Screening of crystals that contain phosphorus for a target value of minimum direct gap

This search concerns 9 crystals that contain phosphorus, of which one with a minimum direct gap within 0.050 eV of 1.567 eV is to be found. Each candidate is evaluated separately in SIESTA 5.4.2 with revPBE. The crystal structures used here had previously been relaxed with PBE. The table below lists the candidates together with their mean atomic mass, which is available beforehand.

<table>
<tr><th>candidate</th><th>structure</th><th>mean atomic mass (u)</th></tr>
<tr><td>B2PN</td><td>R3m</td><td>17</td></tr>
<tr><td>Ga3AsP2</td><td>Imm2</td><td>58</td></tr>
<tr><td>B6PN5</td><td>Cm</td><td>14</td></tr>
<tr><td>Al2Ga3P5</td><td>R3m</td><td>42</td></tr>
<tr><td>Al4SbAsP2</td><td>R3m</td><td>46</td></tr>
<tr><td>Ga3In2AsP4</td><td>Imm2</td><td>64</td></tr>
<tr><td>Ga8AsP7</td><td>F-43m</td><td>53</td></tr>
<tr><td>Al4GaAs2P3</td><td>Imm2</td><td>42</td></tr>
<tr><td>AlPO4</td><td>P3_221</td><td>20</td></tr>
</table>

For crystals that contain phosphorus, earlier results indicate that the minimum direct gap is mostly smaller where the mean atomic mass is higher. The candidates are chosen on this basis.

Starting with Ga3AsP2, a value of 1.325 eV was obtained. To bring the value up, the next pick had a lower mean atomic mass. It was Ga8AsP7, whose mean atomic mass was 53 u, and the result was 1.535 eV. The value falls within the tolerance, so the search was stopped at this crystal.